## Crystals that contain vanadium: locating a crystal with a prescribed maximum atomic spin moment

Among 8 crystals that contain vanadium, the aim was to find one with a maximum atomic spin moment of 1.5 μB within 0.1 μB. The maximum atomic spin moment was calculated for one candidate at a time with optB88-vdW in VASP. Prior to these calculations, the structures were relaxed with PBEsol. The table below gives the density of states near the Fermi level for each candidate, as obtained in previous calculations.

```
candidate   structure  DOS within 0.2 eV of the Fermi level (states/eV per atom)
Hf2VRu3Si3       Amm2                                                       0.63
VCo2             Immm                                                       1.45
VAlN2           P-4m2                                                       0.62
Zr2VRu3Si3       Amm2                                                       0.64
NbVO4            Cmmm                                                       0.55
VNF              Cmmm                                                       0.37
NbVO4           I-4m2                                                       0.55
SrVBi2         I4/mmm                                                       0.55
```

Among crystals that contain vanadium, earlier results showed that the maximum atomic spin moment was mostly smaller where the density of states near the Fermi level was higher, and candidates were chosen accordingly. Starting with VCo2, we obtained 0.7 μB. The result was too low, so a crystal with a lower density of states near the Fermi level was chosen next: Zr2VRu3Si3, with a density of states near the Fermi level of 0.64 states/eV per atom. It gave 0.7 μB. The next candidate, NbVO4 (Cmmm), was chosen for its lower density of states near the Fermi level of 0.55 states/eV per atom, because the previous value was too low. It gave 1.5 μB. With this result, the crystal that was looked for had been found.